# Choosing among crystals that contain scandium by Young's modulus

This example searches among 14 crystals that contain scandium. The goal is a Young's modulus of 154 GPa, within 9 GPa. Each run calculates one candidate with SevenNet-0 in SevenNet 0.13.0. The table lists the volume per atom for each candidate. These values come from earlier calculations.

| candidate | structure | volume per atom (Å³) |
|---|---|---|
| LaScO3 | cubic perovskite | 13.555 |
| Sc2ZnN2F2 | F-43m | 13.829 |
| Sc3InN4 | P4/mmm | 11.820 |
| ScFeBiSbO6 | R3 | 13.740 |
| LaSc2BiO6 | P-3m1 | 15.138 |
| LuScPCl | R3m | 19.766 |
| ScGa3N4 | Pm-3m | 10.314 |
| ScAlCu2O4 | P-3m1 | 11.595 |
| Sc2InBiO6 | Cm | 13.093 |
| Sc2AlGaN4 | Cm | 10.406 |
| LuSc3Al2Ga2O12 | R3 | 10.677 |
| MgScGaO4 | R3m | 11.592 |
| YScTa2O8 | P2 | 12.615 |
| ScFeAu2O4 | C2/m | 13.611 |

Among crystals that contain scandium, a larger volume per atom mostly goes with a lower Young's modulus. This is known from earlier results, and it guides our choice. We start with Sc2ZnN2F2. The result is 72 GPa. The result lies below the target. So we turn to MgScGaO4, which has a smaller volume per atom of 11.592 Å³. Its value is 160 GPa. The search ends here, since this crystal is the one we looked for.